Target: a minimum direct gap of 3.799 eV, within 0.040 eV. Candidates: 11 crystals that contain tungsten. Each is calculated in turn with HSE06 in VASP 6.6.1. All geometries come from an earlier relaxation with PBE+D3(BJ).

The mean atomic mass of each candidate is already known:

| candidate | mean atomic mass (u) |
|---|---|
| Cu2WS4 (P-42m) | 62.74 |
| CrWO6 (Pm) | 41.48 |
| WMoTe2S2 (Cm) | 99.85 |
| W3MoS8 (P-6m2) | 75.33 |
| W3MoS8 (Cm) | 75.33 |
| WMoSeS3 (Cm) | 75.82 |
| WMoSe4 (Pmma) | 99.28 |
| WMoTe2Se2 (Pm) | 115.49 |
| WTeS (C2/m) | 114.50 |
| WMoS4 (P-3m1) | 68.01 |
| W2Se3S (Cm) | 106.11 |

In earlier results for crystals that contain tungsten, mean atomic mass and minimum direct gap mostly move in opposite directions. A candidate with a higher mean atomic mass is therefore expected to have a smaller minimum direct gap. The first candidate is WMoTe2S2, with a minimum direct gap of 1.733 eV. Too low. Next comes CrWO6, with a lower mean atomic mass of 41.48 u. Result: 3.815 eV. This is the crystal that was looked for, so the search ends.